Among 9 crystals of space group P-4m2 that contain oxygen, one with a band gap of 1.4 eV, within 0.2 eV, was searched for by calculating candidates one by one with PBE in SIESTA. Earlier calculations provide the volume per atom for every candidate, as given below.

| candidate | volume per atom (Å³) |
|---|---|
| CdCoO2 | 13.93 |
| ZrHf3O8 | 11.43 |
| TaAlO4 | 10.07 |
| Hf3TiO8 | 11.08 |
| YTaO4 | 11.69 |
| ZrHfO4 | 11.49 |
| ZrTiO4 | 10.88 |
| NbAlO4 | 10.10 |
| BiVO4 | 12.40 |

For crystals of space group P-4m2 that contain oxygen, earlier results indicate that the band gap is mostly smaller where the volume per atom is larger. This served as a guide in the search.

Starting with ZrHfO4, we obtain a band gap of 4.2 eV.

With the value above the target, we turned to CdCoO2, whose volume per atom is larger at 13.93 Å³, giving 0.0 eV.

Next, BiVO4 was chosen for its smaller volume per atom of 12.40 Å³, since the previous value was too low. It yields 0.0 eV.

The result falls short of the target. Moving to a smaller volume per atom, we calculated YTaO4 (11.69 Å³) and obtained 2.3 eV.

With the results in hand and the search rule applied, the wanted crystal is expected to have a volume per atom between 11.69 Å³ and 12.40 Å³. Among the candidates not yet tried, none lies in that range, and the search therefore ends here. The closest value was found for YTaO4, namely 2.3 eV.